Out of 10 crystals that contain germanium, I want one whose band gap comes to 1.588 eV within 0.100 eV. The calculations use WC in GPAW 26.7.0, and I do them for one candidate at a time. All structures used here had already been relaxed with PBEsol.

The mean atomic mass is already known for every candidate and is listed below.

| candidate | structure | mean atomic mass (u) |
|---|---|---|
| ZnGe2SnN4 | Cm | 48 |
| ScVGe4 | F222 | 64 |
| CdGeO3 | R-3c | 47 |
| SiGeO4 | C222_1 | 27 |
| ZnCu2GeS4 | Pmn2_1 | 49 |
| GeSnO4 | Cmmm | 43 |
| NiGe | Pnma | 66 |
| MgGeO3 | C2/m | 29 |
| Cu4Hg2GeSnTe8 | Amm2 | 117 |
| Pt6SiGe2 | P-62m | 149 |

Earlier results for crystals that contain germanium show that those with a higher mean atomic mass mostly have a smaller band gap. This relation guides the choice among the candidates.

First run: GeSnO4, giving 0.683 eV.

That is too low, so the next candidate should have a lower mean atomic mass. I chose SiGeO4, whose mean atomic mass is 27 u. It gives 4.412 eV.

The value lies above the target, which points to a higher mean atomic mass. The next candidate is MgGeO3, with 29 u, and it yields 2.835 eV.

I am closing this search without a match after three runs. To reach 1.588 eV, the results and the search rule put the required mean atomic mass between 29 u and 43 u, and I have no untried candidate in that interval. The nearest result came from GeSnO4, with 0.683 eV.